**Screening crystals of space group P3m1 for a target minimum optical phonon frequency**

Among 13 crystals of space group P3m1, we look for one whose minimum optical phonon frequency is 110 cm⁻¹, give or take 4 cm⁻¹, using PET-OMat-S in UPET to calculate one candidate after another.

Earlier calculations give the bulk modulus of each candidate, as listed below.

```
candidate,bulk modulus (GPa)
In8P3N5,84.26
NbMoN,223.90
AlIn2BAs4,60.75
InAuSb2,42.99
Ti2CrSiC4,169.38
InAuPd2,112.97
Ga6Sb3As2P,51.50
CuAgSnBi,54.90
ZnCdHgS3,55.13
VMoP2,184.65
Li18Si3Pb5,30.98
HfNb2CN2,265.87
Si4GeC,93.25
```

Among crystals of space group P3m1, a higher bulk modulus has mostly gone with a higher minimum optical phonon frequency in earlier results, and the search uses this to pick candidates.

We begin with AlIn2BAs4. Its minimum optical phonon frequency comes out as 35 cm⁻¹.

Since the result is too low, the search turns to VMoP2, whose bulk modulus is higher at 184.65 GPa. Its result is 130 cm⁻¹.

A linear estimate from the last two results points to a bulk modulus near 158.57 GPa. The closest remaining candidate is Ti2CrSiC4, with 169.38 GPa, and its result is 108 cm⁻¹.

That is close enough to the target to end the search, after three runs, with this crystal.